The question is which of 10 crystals that contain sodium has a Young's modulus of 41.30 GPa to within 3.00 GPa. The Young's modulus is obtained candidate by candidate from PET-OMat-S calculations in UPET 0.3.1.

We begin from the mean nearest-neighbour distances obtained in earlier calculations, shown for each candidate in the table that follows.

```
candidate     structure  mean nearest-neighbour distance (Å)
Na4NiPdAs4         C2/m                                 2.68
NaNbO3              R3c                                 2.02
NaSrInHg         P4/mmm                                 3.38
Na3BiO4           I-42m                                 2.16
NaFeSb2O6            R3                                 2.04
NaSc3HgSbAs3        R3m                                 2.73
Na3In2CoO6         C2/m                                 2.14
Na2Cu2WO6          C2/m                                 2.02
Na2Cd3Se4         P-43m                                 2.75
Na2NiAs2           Cmcm                                 2.65
```

Earlier results for crystals that contain sodium show that those with a larger mean nearest-neighbour distance mostly have a lower Young's modulus, and we use this to guide the choice of the next candidate. The first candidate is Na3In2CoO6, whose Young's modulus comes out at 147.18 GPa. The value is too high. A larger mean nearest-neighbour distance should help, so we take NaSrInHg, whose mean nearest-neighbour distance is 3.38 Å, and obtain 19.72 GPa. The result is too low, so we pick Na2Cd3Se4, which has a smaller mean nearest-neighbour distance of 2.75 Å. Its calculation gives 30.38 GPa. The value is too low. A smaller mean nearest-neighbour distance should help, so we take Na2NiAs2, whose mean nearest-neighbour distance is 2.65 Å, and obtain 40.98 GPa. This is the crystal we were looking for, so the search ends here after four runs.